We look among 10 crystals of four elements for one with a volume per atom of 23.85 Å³, to within 0.60 Å³. Each candidate is calculated separately with SevenNet-0+D3(BJ) in SevenNet 0.13.0.

We already have the mean atomic mass for all candidates, as listed here.

```
candidate   structure  mean atomic mass (u)
LiLa4CuO8        Cmmm                    54
AuBiAsBr          R3m                   140
MgSc2ZrO6      P4/mmm                    30
GaB5AsN5           P1                    22
PrBiSe2Cl2       P4mm                    96
BaSrCa2F8        P2/m                    38
MgZnCd2S4        P3m1                    55
ZnBe2Cd3O6         P1                    43
LiTa2CuO6          R3                    53
ScAl2Cu3O6       C2/m                    32
```

In earlier results for crystals of four elements, candidates with a higher mean atomic mass mostly showed a larger volume per atom. That trend guides the selection here.

We start with LiLa4CuO8. It gives 12.89 Å³.

The result falls short, so we pick PrBiSe2Cl2, with a higher mean atomic mass of 96 u. Its result is 24.99 Å³.

To bring the value down toward the target, we try a lower mean atomic mass. MgZnCd2S4, at 55 u, gives 22.98 Å³.

The search ends without a result. Its guiding rule points to a mean atomic mass in the range 55 u to 96 u, but the list of untried candidates contains nothing in that range. For reference, the closest value obtained was 22.98 Å³, for MgZnCd2S4.